Searching crystals that contain selenium for a given minimum direct gap

Which of 9 crystals that contain selenium has a minimum direct gap of 2.13 eV, to within 0.06 eV? We calculate the minimum direct gap for one candidate at a time, using HSEsol in the unnamed code. We start from structures that had already been relaxed with PBE. The mean atomic mass is already known for every candidate and is listed in the table below.

| candidate | mean atomic mass (u) |
|---|---|
| SnPb3Se2S2 (Pmmm) | 120.3 |
| Ca3SiSe (P3m1) | 45.5 |
| Pb2SeS (R-3m) | 131.4 |
| HfSeO5 (Pnma) | 48.2 |
| Cd2TeSe (R3m) | 107.8 |
| KIn2AgSe4 (I-4) | 86.6 |
| La4Se3N2 (Pnnm) | 91.2 |
| SnPb2Te2Se (P-3m1) | 144.5 |
| Zn3Cd3Se5S (P3m1) | 80.0 |

For crystals that contain selenium, earlier results indicate that mean atomic mass and minimum direct gap mostly run against each other. A higher mean atomic mass tends to mean a smaller value of minimum direct gap, and we let this steer the search. The search opens with Pb2SeS, whose minimum direct gap is 0.80 eV. We are below the target and therefore move to a lower mean atomic mass. For La4Se3N2, at 91.2 u, we find 2.11 eV. This crystal is therefore the one we were looking for.